## Search over pressure for a specified minimum direct gap of H2C5S2N2 (P2_1/c)

Target for this series: a minimum direct gap of 1.407 eV for H2C5S2N2 (P2_1/c), within 0.020 eV, by adjusting the pressure. Calculations are done with r2SCAN+D3(BJ) in the unnamed code. The accessible settings are limited to 0, 2, 4 and 6 GPa, and the answer is therefore confined to these values.

The initial run at 0 GPa returned 1.700 eV. Because the first run was made at the extreme setting and its result was too high, the search can proceed in one direction only. The run at 4 GPa followed and gave 1.405 eV. The result agrees with the target of 1.407 eV within the tolerance, so no further runs are needed. The search took two runs. For a result of exactly 1.407 eV, interpolation between the runs indicates about 3.97 GPa.